InCuAgIr (Pmmm): setting the density by biaxial strain in the (001) plane

We look for the biaxial strain in the (001) plane that gives InCuAgIr (Pmmm) a density of 12.86 g/cm³, to within 0.02 g/cm³. Each run is an r2SCAN calculation in VASP. We may pick from -2.25, -1.5, -0.75 and 0 %. No other setting can be run.

Run one is at 0 %. It yields 12.65 g/cm³. We know that stretching a crystal usually lowers its density. The current value is too low. This points to -1.5 % as the next setting. The result is 12.82 g/cm³. The change helped, but the target is not reached yet. Next is -2.25 %, further along. It gives 12.91 g/cm³. The search ends without a match. Settings -2.25 % and -1.5 % are neighbours, and 12.86 g/cm³ falls between their results. Both miss the tolerance. Of the two, -1.5 % comes closest at 12.82 g/cm³. Linear interpolation puts the target near -1.83 %.

Here are the runs, in the order in which they were carried out.

| strain (%) | density (g/cm³) |
|---|---|
| 0 | 12.65 |
| -1.5 | 12.82 |
| -2.25 | 12.91 |